**Looking through films that contain selenium for the ionisation energy we are after**

The goal is an ionisation energy of 5.43 eV, within 0.06 eV. The candidates are 8 films that contain selenium. We compute them one by one using HSE06 in VASP 6.6.1. The structures were relaxed beforehand. That was done with PBE. Here is the band gap of each candidate. We know these from earlier calculations.

```
candidate         crystal structure                    film  band gap (eV)
Si3Se2O4(100)                     –  8 Å, Se at the surface          4.606
PbSe(110)                 rock salt                   8.8 Å          1.765
MgZnSe2(10-10)               P6_3mc                   3.6 Å          3.526
Cd2SeS(11-20)                   R3m                   8.6 Å          2.421
Si2SeC2O7(010)                    –  8 Å, Se at the surface          3.578
Pb3SeS2(100)                   C2/m                  12.9 Å          1.579
Li4SeS(11-20)                  R-3m                   8.3 Å          4.179
ZnCdHgSe3(11-20)               P3m1                   6.4 Å          2.071
```

We can lean on earlier results for films that contain selenium. In those, the ionisation energy is mostly higher where the band gap is larger. So we pick candidates with that in mind. The search begins with Si2SeC2O7(010). Its ionisation energy is 6.77 eV. Above target. We go to Pb3SeS2(100), with its smaller band gap of 1.579 eV, and get 5.00 eV. The last two results define a straight line. That line reaches the target near a band gap of 2.065 eV. So we take ZnCdHgSe3(11-20), at 2.071 eV, and get 6.15 eV. A linear estimate from the last two points says the band gap should be about 1.763 eV. The closest remaining candidate is PbSe(110), with 1.765 eV. Its result is 5.15 eV. Let me write down the range: 1.765 eV to 2.071 eV. That is where the band gap of the crystal we want should fall, given the rule and the results so far. Next to it go the untried candidates. None of them fits inside the range. The search closes after four runs, with PbSe(110) nearest at 5.15 eV.